## The lattice parameter c of Si2GeN4 (R3m) as we varied the pressure

We used GPAW 26.7.0 with PBEsol to work out which pressure gave Si2GeN4 (R3m) a lattice parameter c of 13.660 Å, allowing 0.010 Å either way. Only the settings 0, 4, 8 and 16 GPa are admissible for the calculations.

To begin with we ran at 0 GPa, and the result was 13.780 Å.

Since pressure usually shortens the lattice parameters, and our value was too high, we went to 4 GPa next. It came out at 13.720 Å.

Going by a straight line through the two latest results, the target sat at roughly 8.0 GPa. The closest setting on offer was 8 GPa, which came out at 13.662 Å.

That was within the tolerance, so we stopped there.